**Finding a set effective hole mass among crystals that contain selenium**

Task: among 10 crystals that contain selenium, find one with an effective hole mass of 0.28 mₑ, within 0.01 mₑ. Method: GLLB-SC. Program: GPAW 26.7.0. One candidate per run. Before these calculations, the structures had been relaxed with PBEsol. Known values of minimum direct gap from earlier calculations are given in the table for each candidate.

| candidate | structure | minimum direct gap (eV) |
|---|---|---|
| ZnCd5SeS5 | P2 | 2.3 |
| AlGaCu2Se4 | I-4 | 1.7 |
| BeCd3Se2S2 | P3m1 | 2.0 |
| Ba3Te2Se | P-6m2 | 3.8 |
| Ca2Zn2SeS3 | P3m1 | 2.8 |
| ZnPb2Se3 | P3m1 | 2.1 |
| MgZnSeS | R3m | 3.4 |
| Zn2TeSe | P3m1 | 1.1 |
| Zn3CdSe4 | P-43m | 2.0 |
| Zn3CdSeS3 | Pm | 2.9 |

Among crystals that contain selenium, a larger minimum direct gap mostly goes with a larger effective hole mass, according to earlier results. We use this to choose the next candidate.

Start with Ba3Te2Se. The run gives 0.53 mₑ.

The result is too high. Next is a crystal with a smaller minimum direct gap: Zn3CdSe4, with 2.0 eV. It gives 0.27 mₑ.

It meets the target of 0.28 mₑ within the tolerance. The search stops after two runs.